Finding the strain along [001] under uniaxial stress that gives TiIrO4 (Cmmm) the maximum zone-centre phonon frequency without LO shift I want

The question is at which strain along [001] under uniaxial stress the maximum zone-centre phonon frequency without LO shift of TiIrO4 (Cmmm) reaches 662.24 cm⁻¹, within 0.40 cm⁻¹, and MACE-MPA-0 calculations in MACE 0.3.16 are used to find it. Keep in mind that the available settings are limited to -2, -1, 0, +1 and +2 %.

Starting at 0 %, the calculation yields 664.11 cm⁻¹.

The value is above the target. With only one run there is no way to know which direction helps, so a second calculation at +1 % follows and yields 666.96 cm⁻¹.

From a straight line through the last two runs, the target should be met at around -0.7 %. The closest setting is -1 %, and it gives 662.13 cm⁻¹.

That is within the tolerance of the target, so the search stops here.